Target uniaxial stress for GaN (zinc blende): search over strain along [110] under uniaxial stress

The strain along [110] under uniaxial stress is sought at which GaN (zinc blende) has a uniaxial stress of −2.7 GPa, to within 0.5 GPa. The uniaxial stress is calculated with CAM-B3LYP using VASP 6.6.1. Calculations are available only at the following settings: -1.6, -0.8, +0.8 and +1.6 %.

Starting at −1.6 %, the calculation returns −5.3 GPa.

It is known that more stretching needs more tensile stress. As the value was too low, the search moved to −0.8 %, and the result was −2.6 GPa.

The result agrees with the target of −2.7 GPa within the tolerance, so no further runs were made.

Interpolation between the runs gives about −0.830 % as the setting for exactly −2.7 GPa.